**Searching crystals of space group C2/m that contain sulfur for a wanted maximum atomic spin moment**

Here we search among 10 crystals of space group C2/m that contain sulfur for one with a maximum atomic spin moment of 0.931 μB, within 0.100 μB. Each candidate is calculated in turn with rVV10 in the unnamed plane-wave code. For each candidate, the volume per atom is available from previous calculations and is listed below.

```
candidate  volume per atom (Å³)
NiPS4                     19.49
CoPS3                     18.06
CrPS3                     19.36
VPtSe2S2                  20.41
MnPS3                     20.86
MnPS4                     20.89
VPt2S6                    19.94
HfVS4                     20.40
CoC2S2N2                  15.29
Pt2MoS6                   20.43
```

To choose the next candidate, we rely on a trend seen in earlier results for crystals of space group C2/m that contain sulfur: a larger volume per atom mostly comes with a larger maximum atomic spin moment.

We start with VPtSe2S2, which gives 1.130 μB. That is too high, so next comes a crystal with a smaller volume per atom: VPt2S6, whose volume per atom is 19.94 Å³. It gives 1.065 μB. Drawing a straight line through the last two points, we expect the target at a volume per atom of roughly 18.97 Å³. CrPS3, with 19.36 Å³, is nearest among those left. Its result is 2.531 μB. The result for CrPS3 moved away from the target, against the rule of thumb, so the volume per atom is not all that counts. We carry on with the search. To bring the result down, we choose CoPS3, whose volume per atom is smaller at 18.06 Å³. The calculation gives 0.834 μB. So this is the crystal in question, and no further candidates need to be checked.